The task: find the biaxial strain in the (0001) plane at which the volume per atom of LaFe2BiO6 (R32) comes to 11.10 Å³, within 0.01 Å³. The runs use PBEsol in VASP. The choice of settings is fixed. Calculations can be done at -2.4, -1.6, -0.8 and 0 %, and at no other values.

First try: 0 %. This gives 11.20 Å³. Here the result is too high. It is known that stretching a crystal usually gives it more volume. Following this, we try -0.8 %. It yields 11.10 Å³. It meets the tolerance. In total the search took two runs.